This entry searches 14 crystals that contain boron for one with an effective electron mass of 0.223 mₑ, within 0.030 mₑ. Candidates are calculated one by one with PBE in Quantum ESPRESSO.

The table below gives the band gap of every candidate. These values come from earlier calculations.

| candidate | structure | band gap (eV) |
|---|---|---|
| LiBS2 | I-42d | 2.513 |
| B2PN | P-4m2 | 0.501 |
| ScBN2 | R3m | 2.563 |
| LiPbBO4 | I-4 | 1.321 |
| Ca4B3SbO10 | Cm | 2.921 |
| SnPbB2O6 | R-3 | 3.142 |
| B4PN3 | Cm | 0.797 |
| SrCaLi8B4O12 | P2/m | 4.613 |
| Al2GaBAs4 | P-42m | 0.480 |
| NaLiB2O4 | I-4 | 6.818 |
| Al4GaInB2P8 | Pm | 0.705 |
| Sc2AlIn2BN6 | Cm | 1.315 |
| AlB5P6 | Cm | 0.986 |
| AlInB2N4 | P-4m2 | 1.740 |

Earlier results for crystals that contain boron show that a larger band gap mostly goes with a larger effective electron mass. This guides the choice.

Run 1 is Ca4B3SbO10. Its effective electron mass comes out as 0.896 mₑ.

Above the target. A smaller band gap is needed, so Al2GaBAs4 comes next, with 0.480 eV. Its result is 0.219 mₑ.

This crystal meets the target. Done.